We want to find the biaxial strain in the (111) plane at which SiC2N4 (Pn-3m) has a refractive index at 193 nm of 2.387, within 0.005. To find it, we use calculations with HSE06, carried out in VASP. Calculations are available only at the following settings: 0, +1.2, +2.4 and +3.6 %.

Our starting point is 0 %, which gives 2.398. Since the first run already sat at one end of the range of settings and its value was too high, the remaining candidates all lie on one side of it. Of these, +2.4 % comes next, and it gives 2.339. One of the runs at 0 % and +2.4 % is above the target and the other below, so +1.2 %, between them, comes next. It gives 2.386. This lies close enough to the target, and we stop here.

The runs described above are set out in the next table, in the same order in which they were carried out.

| strain (%) | refractive index at 193 nm |
|---|---|
| 0 | 2.398 |
| 2.4 | 2.339 |
| 1.2 | 2.386 |